Goal: find among 9 crystals of space group Cm one with a minimum direct gap of 0.309 eV within 0.040 eV. Candidates are calculated one after another using PBE+D3 in CP2K. Structures come from an earlier relaxation with PBE+D3(BJ).

The table lists the mean atomic mass of all candidates, known beforehand.

```json
[
  {"candidate": "Bi3SbTe6", "mean atomic mass (u)": 151.4},
  {"candidate": "In6Te2Se3S", "mean atomic mass (u)": 101.1},
  {"candidate": "Ga2SeS", "mean atomic mass (u)": 62.6},
  {"candidate": "GaB5P2N4", "mean atomic mass (u)": 20.1},
  {"candidate": "AlB5P2N4", "mean atomic mass (u)": 16.6},
  {"candidate": "GaIn2Se2S", "mean atomic mass (u)": 81.6},
  {"candidate": "In2Sb2Te3Se3", "mean atomic mass (u)": 109.3},
  {"candidate": "In2TeSe", "mean atomic mass (u)": 109.1},
  {"candidate": "Sn4Se5S3", "mean atomic mass (u)": 80.5}
]
```

Known trend for crystals of space group Cm: as mean atomic mass rises, minimum direct gap mostly falls. The choice of candidates follows this. Starting candidate: In2TeSe, with 0.203 eV. The value is too low, so the search moves to a lower mean atomic mass. In6Te2Se3S has 101.1 u, and its result is 0.331 eV. The target was 0.309 eV. This crystal meets it. No further candidates are needed.